At which strain along [110] under uniaxial stress does the density of SrHfO3 (P4/mbm) come to 7.69 g/cm³, within 0.01 g/cm³? We settle this by calculations with r2SCAN in VASP. Calculations are available only at the following settings: -1.5, -0.75, 0, +0.75 and +1.5 %.

We begin at 0 % and obtain 7.66 g/cm³.

With the result too low, we can rely on a simple physical fact: stretching a crystal usually lowers its density. The setting that this suggests next is −1.5 %, and it gives 7.73 g/cm³.

A linear estimate from the last two points puts the target near −0.64 %, so we run at −0.75 %, the closest setting, and obtain 7.69 g/cm³.

Since this agrees with 7.69 g/cm³ within the tolerance, the search is complete after three runs.